Among 16 crystals that contain selenium, we look for one with a maximum zone-centre phonon frequency without LO shift of 418.8 cm⁻¹ ± 10.0 cm⁻¹. Candidates are calculated one by one with PET-MAD-S 1.6 in UPET. Table: mean nearest-neighbour distance for each candidate, from earlier calculations.

| candidate | structure | mean nearest-neighbour distance (Å) |
|---|---|---|
| MgHg7Se2S6 | P3m1 | 2.5628 |
| ZnHg4Se5 | I-4m2 | 2.6199 |
| GeSb2Te3Se | R3m | 2.9469 |
| Li4PbSe2I2 | P4/mmm | 2.6852 |
| NaAuSe | P4/nmm | 2.9122 |
| Zn3Pb3Te5Se | P3m1 | 2.7853 |
| LiZnPSe4 | I-4 | 2.2996 |
| Cd3TeSeS | P3m1 | 2.6325 |
| Mg3PbTe2Se2 | R3m | 2.8760 |
| ZnCu2GeTe2Se2 | P1 | 2.4559 |
| Cd5HgTe4Se2 | P3m1 | 2.7501 |
| Cd7Se5S2 | Immm | 2.7736 |
| SnPb3Te2Se2 | Pmmm | 3.1580 |
| MgZnSe2 | R3m | 2.4857 |
| Hg2SeS | P-4m2 | 2.6067 |
| GaAuSe2 | I-42d | 2.4734 |

In earlier results for crystals that contain selenium, mean nearest-neighbour distances and maximum zone-centre phonon frequencies without LO shift mostly move in opposite directions. A larger mean nearest-neighbour distance thus suggests a lower maximum zone-centre phonon frequency without LO shift.

First candidate: Cd7Se5S2, with 231.9 cm⁻¹. The result is below the target. A smaller mean nearest-neighbour distance is needed, so LiZnPSe4 (2.2996 Å) comes next and gives 424.4 cm⁻¹. The search is over: this is the crystal sought. Total: two runs.